We sought the strain along [100] under uniaxial stress at which the volume per atom of VPt (Pmma) reaches 14.10 Å³ within 0.02 Å³, using r2SCAN calculations in VASP 6.6.1. Calculations are available only at the following settings: 0, +1.2, +2.4 and +3.6 %.

The first run, at +1.2 %, gives 14.13 Å³.

Because stretching a crystal usually gives it more volume, a value that is too high indicates on which side the target lies. The next run was therefore made at 0 % and yielded 14.05 Å³. The search ends without a setting that meets the tolerance. The target of 14.10 Å³ falls between the results obtained at 0 % and +1.2 %, which are adjacent among the available settings. The nearest value, 14.13 Å³, belongs to +1.2 %. A straight line between the two results would reach the target at about +0.7 %.